### Which of the crystals that contain oxygen has the wanted bulk modulus

The aim is to find, among 14 crystals that contain oxygen, a crystal whose bulk modulus is 167 GPa, to within 5 GPa. Candidates are calculated one after the other using MACE-MPA-0 in MACE 0.3.16. From earlier calculations, the candidates have the following values of formation energy.

```
candidate            formation energy (eV/atom)
TiSi2SnO8 (Pm)                            -2.54
Mg2ZnHgO4 (P4/mmm)                        -1.66
LuScAl2O6 (P-3m1)                         -3.44
Ba2HfNbO6 (Fm-3m)                         -3.19
Y4HfTi2SnO14 (C2/m)                       -3.35
SrCaO2 (P-3m1)                            -2.85
ZrTiN2O (Cc)                              -2.02
Sr3Pt2O7 (C2/m)                           -1.78
ZnO (zinc blende)                         -1.57
BaSrRu2O6 (Fm-3m)                         -1.87
Mg2Zn3CdO6 (C2)                           -1.88
HfO2 (P2_1/c)                             -3.73
Sn2Sb2O7 (P2_1/c)                         -1.41
Li3Cu5O4 (C2)                             -1.00
```

The choice here is guided by earlier results for crystals that contain oxygen, where a higher formation energy has mostly come with a lower bulk modulus. The search starts with Sr3Pt2O7, which gives 122 GPa. Too low. Moving to a lower formation energy, the next choice is TiSi2SnO8 (-2.54 eV/atom), which yields 223 GPa. The last two results, joined by a straight line, suggest a formation energy of about -2.12 eV/atom. Next is therefore ZrTiN2O, at -2.02 eV/atom, the nearest remaining candidate, giving 170 GPa. The result falls within the tolerance, so this crystal is the answer and no more candidates need checking.